Which of these 14 crystals that contain hafnium reaches a density of 4.005 g/cm³, to within 0.200 g/cm³? To find out, we run PET-OMat-S calculations in UPET 0.3.1, one crystal after another.

To guide the choice, here is the known mean atomic mass of each candidate.

```
candidate,structure,mean atomic mass (u)
ZrHfAl4C5,R3m,39.8
HfInN2,P4/mmm,80.3
HfVF6,Fm-3m,42.9
Hf3WO8,P2/m,70.6
Hf2TaSi9C12,P31m,39.0
HfAlCu,half-Heusler,89.7
Hf4AlGeC2,P-6m2,104.7
HfRuN2,P-6m2,76.9
HfNbSi2Ge2,C2,78.8
HfFe6Ge6,P6/mmm,73.0
HfNiRuSi2,I-4m2,78.9
HfTiO4,I4_1/amd,48.4
HfGe2N4,Pm,54.3
Hf3Ti4TaSi8,Pm,70.8
```

In earlier results for crystals that contain hafnium, the density was mostly higher where the mean atomic mass was higher. We use that to pick the next candidate.

We start with HfNbSi2Ge2, which gives 8.029 g/cm³.

Above target. Going to a lower mean atomic mass, we calculate HfVF6 (42.9 u) and get 4.083 g/cm³.

This is the crystal we were looking for, and the search ends here.